# Search over thickness of a film with (100) faces for a target density of states near the Fermi level of HfTiN (Cmmm)

The question addressed is at which thickness of a film with (100) faces the density of states near the Fermi level of HfTiN (Cmmm) reaches 0.661 states/eV per atom, within 0.006 states/eV per atom. This is answered by PBEsol calculations in the unnamed plane-wave code. For this question, results can be obtained at 3.5, 6.9, 10.4 and 13.9 Å only.

A first run was made at 6.9 Å, giving 0.706 states/eV per atom.

As the value is too high and the direction could not yet be judged, a second run was carried out at 13.9 Å. A value of 0.614 states/eV per atom was obtained.

The target lies between the results at 6.9 Å and 13.9 Å, so 10.4 Å was tried next. It gave 0.659 states/eV per atom.

With 0.659 states/eV per atom at 10.4 Å, the target is reached within the tolerance after three runs.